The question was at which biaxial strain in the (001) plane the strain normal to the plane of Ga5As4P (I-4) reached 0.64 %, within 0.10 %. We answered it with PET-OMat-S calculations in UPET. The available settings were -1.5, -0.75, +0.75 and +1.5 %. No others could be used.

First we tried -1.5 %. That gave 1.28 %. So far the result was too high. It is known that a crystal that is stretched in a plane usually gets thinner across it. That pointed to -0.75 % as the next setting. The run gave 0.65 %. The result was close enough to the target of 0.64 %. The search ended after two runs.